Selection of a crystal from crystals that contain tin by its band gap

The search is for a crystal among 12 crystals that contain tin whose band gap is 0.47 eV within 0.05 eV. Calculations with WC in GPAW 26.7.0 are done for one candidate at a time. Geometries were taken from a previous relaxation with HSE06.

The following table lists the mean atomic mass of the candidates, which is known beforehand.

| candidate | structure | mean atomic mass (u) |
|---|---|---|
| ZnIn2SnP4 | I-42m | 67.20 |
| CdSn5S6 | C2/m | 74.86 |
| Cd2SiSnP4 | I-4 | 61.94 |
| SnPbTeSe | Pm | 133.12 |
| ZnSnO3 | R3c | 46.42 |
| SnPbTeSe | Pc | 133.12 |
| Cu2ZnSnS4 | I-4 | 54.93 |
| Ca2SiSnP4 | I-4 | 43.86 |
| ZnIn2SnP4 | Amm2 | 67.20 |
| SnO2 | rutile | 50.24 |
| ZnIn2SnP4 | Pmm2 | 67.20 |
| SnPbTe2 | R3m | 145.28 |

The choice was guided by a trend seen in earlier results for crystals that contain tin: a higher mean atomic mass mostly comes with a smaller band gap.

Cd2SiSnP4 was calculated first and gives 1.07 eV. The value is too high. A candidate with a higher mean atomic mass, SnPbTeSe (Pm) at 133.12 u, was calculated next and yields 0.43 eV. The result lies within tolerance, so this is the crystal being searched for.